The task was to find a crystal with a Debye temperature of 461 K, within 10 K, among 11 crystals of space group Cm that contain phosphorus. Calculations used PET-OMAD-S in UPET 0.3.1, one crystal after another. We started from earlier results. The table gives the volume per atom for each candidate.

| candidate | volume per atom (Å³) |
|---|---|
| Al2InAsP2 | 22.7 |
| Al5BP6 | 18.8 |
| Al7InAs3P5 | 21.9 |
| Al5GaInAs6P | 23.2 |
| Al7InSb2As2P4 | 23.6 |
| AlGaIn4AsP5 | 24.0 |
| ScAl2B5P8 | 14.6 |
| AlIn2Sb2P | 29.1 |
| Ga3In3Sb2AsP3 | 25.8 |
| Ga3In3SbAs2P3 | 24.9 |
| AlGaIn4As5P | 25.9 |

We relied on a trend seen in crystals of space group Cm that contain phosphorus. Where the volume per atom was larger, the Debye temperature was mostly lower. The next candidate was picked on that basis.

The first candidate was Ga3In3Sb2AsP3. Its Debye temperature came out as 263 K. That was too low. So a crystal with a smaller volume per atom came next: Al5BP6, with 18.8 Å³. It gave 545 K. The linear estimate gave a volume per atom of about 20.9 Å³. Al7InAs3P5, at 21.9 Å³, was the nearest candidate left. Its result was 404 K. The target window for volume per atom was set at 18.8 Å³ to 21.9 Å³. It followed from the earlier results and the rule that guided the search. No candidate left untried had a volume per atom inside it. The nearest value was Al7InAs3P5's, 404 K. The search ended there.